We want the biaxial strain in the (0001) plane at which GaInSb2 (P3m1) has a mean nearest-neighbour distance of 2.730 Å, give or take 0.002 Å. To find it we run PET-OMat-S+D3(BJ) calculations with UPET. Keep in mind, though, that runs are possible at -1, 0, +1 and +2 % and nowhere in between.

Beginning at +1 %, the result is 2.719 Å. What we have so far is too low. Physics helps here: stretching a crystal usually moves its atoms apart. Following that, the next setting is +2 %, and it gives 2.730 Å. That is within the tolerance of the target, so the search stops here.